# Step by step: reaching a chosen transverse strain in Sb (R-3m) by changing the strain along [1-100] under uniaxial stress

Using PBEsol in VASP 6.6.1, we calculate the transverse strain of Sb (R-3m) at several settings of the strain along [1-100] under uniaxial stress, looking for the one that gives 0.28 % within 0.03 %. Runs are available at -1, -0.5, +0.5 and +1 % and at no other settings.

The first run, at +0.5 %, gives −0.19 %. The value so far is too low. We know that a crystal that is stretched in one direction usually shrinks across it, so the next setting to try is −0.5 %. It gives 0.17 %. The straight line through our last two points crosses the target near −0.81 %. Running at −1 %, the closest setting, gives 0.34 %. The search ends without a match. The settings −1 % and −0.5 % sit next to each other, and the target of 0.28 % falls between their results, yet both miss the tolerance. Of the two, −1 % comes closest with 0.34 %. If we draw a straight line between the two results, it meets the target at roughly −0.82 %.